**Finding a suitable ionisation energy among films that contain aluminium**

Using r2SCAN in GPAW 26.7.0, we calculate the ionisation energy of 17 films that contain aluminium one at a time until one reaches 6.780 eV, within 0.100 eV. Earlier calculations provide the band gap for all of the candidates, summarised in the table that follows.

| candidate | crystal structure | film | band gap (eV) |
|---|---|---|---|
| NaAlGe(100) | P4/nmm | 8.3 Å | 0.19 |
| Al4GeO8(001) | C2/m | 15.1 Å | 2.78 |
| GaAlAs2(11-20) | R3m | 6.1 Å | 0.61 |
| Al4AsP3(010) | Cm | 5.9 Å | 0.66 |
| Al2InPN2(11-20) | P3m1 | 3.5 Å | 2.34 |
| AlIn2As3(100) | I-4m2 | 8.4 Å | 1.36 |
| YAlO3(11-20) | R-3c | 7.9 Å | 4.64 |
| KAlMo2O8(10-10) | P-3m1 | 4.9 Å | 0.53 |
| AlIn2Sb3(11-20) | P3m1 | 4.5 Å | 1.45 |
| AlGa2As3(100) | Imm2 | 10.0 Å | 1.12 |
| Al3As2P(010) | Imm2 | 11.9 Å | 1.47 |
| AlInAs2(11-20) | P3m1 | 6.2 Å | 1.20 |
| AlAs(001) | Pa-3 | 10.4 Å | 1.65 |
| SrAlSnH(11-20) | P3m1 | 4.5 Å | 0.52 |
| Al2GaSbAs2(100) | I-4m2 | 6.3 Å | 0.27 |
| AlGaInAs3(11-20) | P3m1 | 4.1 Å | 2.06 |
| Al2GaSb2As(010) | Imm2 | 6.4 Å | 0.39 |

Earlier results give a useful pointer here: among films that contain aluminium, those with a larger band gap tend, in most cases, to have a higher ionisation energy as well. We begin with KAlMo2O8(10-10), for which the calculation gives 6.498 eV. This is too low, so a crystal with a larger band gap is chosen next: Al4AsP3(010), with a band gap of 0.66 eV. It gives 5.706 eV. The value for Al4AsP3(010) went away from the target rather than toward it. Clearly the band gap is not the whole story, and the search continues. As the value is too low, the next candidate should have a larger band gap. For AlGaInAs3(11-20), with 2.06 eV, the calculation gives 5.624 eV. The result for AlGaInAs3(11-20) moved away from the target, against the rule of thumb, so the band gap is evidently not all that matters. The search continues. As the value is too low, the next candidate should have a larger band gap. For Al4GeO8(001), with 2.78 eV, the calculation gives 6.873 eV. That crystal meets the target within the tolerance, so the search concludes here, having taken four runs.